## Workflow record: volume per atom of SiSn (P3m1) controlled by biaxial strain in the (0001) plane

At which biaxial strain in the (0001) plane would the volume per atom of SiSn (P3m1) come to 27.580 Å³, within 0.030 Å³? This was determined by PBE calculations in GPAW. The set of settings at which runs could be made was restricted to -1.5, -1, -0.5 and 0 %.

At 0 %, the first run gave 27.789 Å³. The current value was too high, and stretching a crystal usually gives it more volume. Accordingly, -1 % was chosen as the next setting. Its run gave 27.343 Å³. From the last two runs, a linear estimate placed the target near -0.47 %. The nearest available setting, -0.5 %, gave 27.566 Å³. This met the tolerance, and no further runs were needed. In total, three runs were made.